For HfS2 (CdI2 type) I looked for the biaxial strain in the (0001) plane that gives a density of 6.101 g/cm³, accepting a deviation of up to 0.010 g/cm³. The calculations were done with PET-OMat-S+D3(BJ) in UPET. Only the following settings can be run: -0.8, 0, +0.8 and +1.6 %.

Starting point: 0 %, with a result of 6.247 g/cm³. It is known that stretching a crystal usually lowers its density. The value I have is too high, so I stepped to +1.6 % on the appropriate side and obtained 6.096 g/cm³. The result is within tolerance of the target, so no further runs are needed. Total: two runs. An interpolation between the runs puts the exact value of 6.101 g/cm³ at about +1.547 %.